The question is which of 8 crystals of space group P-6 has a lattice parameter a of 5.3270 Å, within 0.0080 Å. I calculated the lattice parameter a for one candidate at a time, with revPBE in SIESTA 5.4.2.

Each candidate's mean atomic mass is already available. I list them below.

| candidate | mean atomic mass (u) |
|---|---|
| Ta2NbP3 | 91.29 |
| Ta2NbC3 | 81.81 |
| Ta2NbN3 | 82.80 |
| Ta3V2CrC6 | 64.07 |
| TaCrC2 | 64.24 |
| TaVC2 | 63.98 |
| TaRuC2 | 76.51 |
| TaNbC2 | 74.47 |

Earlier results tell us something about crystals of space group P-6. When the mean atomic mass is higher, the lattice parameter a is mostly larger too. I relied on that.

I started with TaRuC2, which gives 5.2854 Å.

That is too low. So the next candidate has a higher mean atomic mass: Ta2NbC3, at 81.81 u. It gives 5.3254 Å.

That settles it, after two runs in total.